It is to be determined at which pressure a volume per atom of 27.37 Å³ ± 0.06 Å³ is obtained for GeSnTeSe (Pm). rev-vdW-DF2 calculations are run in VASP 6.6.1 for this. No settings other than 0, 0.5, 1 and 1.5 GPa are accessible for the runs.

First, 0 GPa is tried. This gives 27.84 Å³. Because pressure lowers the volume per atom, a value that is too high indicates on which side the next setting should lie. The setting 1 GPa was taken and yielded 26.93 Å³.

A straight line through the last two runs reaches the target at about 0.52 GPa. The nearest available setting, 0.5 GPa, gives 27.35 Å³. The result lies close enough to the target, and no further runs are needed. In total, three runs were made.

All runs described above are listed in the table below, in the order in which they were carried out.

```
pressure (GPa)  volume per atom (Å³)
0                              27.84
1                              26.93
0.5                            27.35
```